Among 8 crystals of two elements, which reaches a maximum atomic spin moment of 3.3 μB to within 0.2 μB? Calculations with Elk at the PBE+SOC level, one crystal at a time, decide it. The geometries come from an earlier PBEsol relaxation. The density of states near the Fermi level of each candidate is known from earlier calculations and listed below.

| candidate | structure | DOS within 0.2 eV of the Fermi level (states/eV per atom) |
|---|---|---|
| MnAl | CsCl type | 1.00 |
| MnNi | CsCl type | 0.74 |
| CoCu | WC type | 1.01 |
| CuRh | WC type | 1.45 |
| MnZn | CsCl type | 0.49 |
| MnS | rock salt | 0.61 |
| TiSi2 | fluorite | 1.12 |
| MnAu | CsCl type | 0.61 |

Among crystals of two elements, a higher density of states near the Fermi level has mostly gone with a smaller maximum atomic spin moment in earlier results. The choice follows this.

For CoCu, the first candidate, the result is 1.6 μB.

Below the target, hence MnAu next, whose density of states near the Fermi level of 0.61 states/eV per atom is lower. Result: 3.8 μB.

The last two results, joined by a straight line, suggest a density of states near the Fermi level of roughly 0.70 states/eV per atom. The remaining candidate nearest to it, MnNi at 0.74 states/eV per atom, yields 3.4 μB.

That matches 3.3 μB within tolerance, and this crystal is the one looked for, found after three runs.